For YOF (R-3m), what pressure gives a volume per atom of 13.01 Å³ within 0.04 Å³? Calculations with SevenNet-0, done in SevenNet 0.13.0, will tell us. The calculations can only be run at the following settings: 0, 2.5, 5 and 10 GPa.

The first run, at 0 GPa, gives 13.53 Å³.

The result so far is too high. Since pressure lowers the volume per atom, the next setting should lie on the side that corrects this, so we ran 2.5 GPa, which gave 13.27 Å³.

A linear estimate from the last two runs puts the target at roughly 5.0 GPa. The nearest setting available is 5 GPa, and the run there yields 13.04 Å³.

That is close enough to the target of 13.01 Å³, and no further runs were needed. In total the search took three runs.

For reference, all of these runs are collected in the following table, in the order they were carried out.

<table>
<tr><th>pressure (GPa)</th><th>volume per atom (Å³)</th></tr>
<tr><td>0</td><td>13.53</td></tr>
<tr><td>2.5</td><td>13.27</td></tr>
<tr><td>5</td><td>13.04</td></tr>
</table>